The task is to find the biaxial strain in the (001) plane at which Ta2NbRu3 (P4/mmm) has a volume per atom of 15.40 Å³, to within 0.03 Å³. I use PET-OMAD-S in UPET for the runs. In this workflow I am limited to the settings -3, -2, -1 and 0 %.

The first run, at 0 %, gives 15.57 Å³. So far the result has been too high. Stretching a crystal usually gives it more volume, which is why I chose -1 % for the next run. The result was 15.45 Å³. The change helped but not enough. Going on to -3 %, I get 15.19 Å³. The results at -3 % and -1 % bracket the target. A run at -2 %, in between, gives 15.32 Å³. The search ends without a match. The target of 15.40 Å³ lies between the results for -2 % and -1 %, two neighbouring settings, but neither result is within the tolerance. The closest is -1 %, with 15.45 Å³. A straight line between the two results reaches the target at about -1.4 %.